The task is to find, among 8 crystals of space group R3m, one with an effective electron mass of 0.25 mₑ ± 0.02 mₑ. Candidates are calculated one by one with PBEsol in FLEUR. The minimum direct gap of each candidate is known from earlier calculations. The table lists it.

```
candidate,minimum direct gap (eV)
Be3CdSe3S,2.53
MgCdTe2,1.27
KNbO3,3.00
B2CS,2.77
MgHgS2,0.69
BaSrBrN,1.49
ScGaO3,2.07
MgZnSe2,1.57
```

Earlier results for crystals of space group R3m show that a larger minimum direct gap mostly goes with a larger effective electron mass. This guides the choice among the candidates.

The search starts with MgCdTe2, whose effective electron mass is 0.11 mₑ. The result lies below the target. Next is MgZnSe2, with a larger minimum direct gap of 1.57 eV. It gives 0.13 mₑ. This is below the target. A candidate with a larger minimum direct gap is needed, and ScGaO3 (2.07 eV) is chosen. It gives 0.28 mₑ. After three runs, the search stops here. The wanted crystal should have a minimum direct gap from 1.57 eV to 2.07 eV. This follows from the results so far and the search rule. No remaining candidate lies in that window. The closest result was for ScGaO3, with 0.28 mₑ.